How we set the volume per atom of WSi2 (I4/mmm) by changing the biaxial strain in the plane normal to [001]

What we set out to find was the biaxial strain in the plane normal to [001] that brought the volume per atom of WSi2 (I4/mmm) to 13.48 Å³ within 0.02 Å³, using r2SCAN calculations in the unnamed code. Only the settings -3.84, -3.8, -2.28, -1.64, -0.74, 0, +0.51, +1.82 and +4.36 % are admissible for the calculations.

We started at 0 % and got 13.42 Å³.

Since stretching a crystal usually gives it more volume, and our value was too low, we went to +4.36 % next. It came out at 14.43 Å³.

A straight line through the last two runs reached the target at about +0.259 %. The nearest setting available was +0.51 %, and it gave 13.53 Å³.

No available setting gave a result within the tolerance of the target. The two neighbours 0 % and +0.51 % straddled 13.48 Å³, and +0.51 % was the closer of them, with 13.53 Å³. A straight line through both results crossed the target near +0.278 %.